We determine the strain along [0001] under uniaxial stress at which the mean nearest-neighbour distance of Zr5Al2C3 (R-3m) reaches 2.4196 Å within 0.0005 Å, using PET-OMAD-S calculations in UPET. Within this study, simulations are restricted to -2.4, -1.6, -0.8 and 0 %.

We start at 0 % and obtain 2.4224 Å. At this stage the result is too high. It is known that stretching a crystal usually moves its atoms apart. The search therefore moves to -1.6 %, which yields 2.4153 Å.

The linear estimate from the last two runs is about -0.63 %. At -0.8 %, nearest to it, the result is 2.4195 Å. This lies within the tolerance of the target, so the search ends after three runs.